We are looking for an effective hole mass of 0.951 mₑ, within 0.090 mₑ, among 12 crystals of space group C2/m. The effective hole mass is calculated for one crystal at a time, with PBEsol in VASP. All crystal structures were first relaxed with PBE, and the calculations were then done on those structures. We start from the band gap of the candidates, which earlier calculations provide:

```
candidate   band gap (eV)
LiPbIO               2.34
Lu4ZrSe4O4           0.57
Sc3GaIn2N6           0.32
NaZr2BiO6            3.22
SiGeSn2O8            1.05
NaBiO2               1.52
Lu2Si2O7             4.58
Sc4In3N7             1.35
BiSbTe2S             0.39
MgSiO3               4.34
HgSiO3               0.37
TlAu3S2              0.71
```

Among crystals of space group C2/m, a larger band gap has mostly gone with a larger effective hole mass in earlier results, which tells us where to look. As a first try we take SiGeSn2O8. The calculated effective hole mass is 1.404 mₑ. That's above the target. Next is Lu4ZrSe4O4, whose band gap is smaller at 0.57 eV, and it gives 0.421 mₑ. Using a linear estimate through the last two points, we aim for a band gap of about 0.83 eV. That leads us to TlAu3S2, with 0.71 eV, and the result is 0.967 mₑ. The result is close enough, so the search can stop here with this crystal.